### Finding the pressure that gives SiGe (Pmma) the minimum optical phonon frequency we want

We want the pressure at which the minimum optical phonon frequency of SiGe (Pmma) reaches 117.88 cm⁻¹, within 0.80 cm⁻¹, and we find it with SevenNet-l3i5 calculations in SevenNet 0.13.0. The runs are limited to 0, 1.5, 3 and 6 GPa, and nothing in between.

Our first try is at 1.5 GPa, and it comes out at 114.85 cm⁻¹. That is too low, and one run doesn't tell us which way to go, so we try 0 GPa next, which gives 118.08 cm⁻¹. That falls inside the tolerance around the target, and we are done after two runs. Interpolating between our runs, exactly 117.88 cm⁻¹ lies at about 0.09 GPa.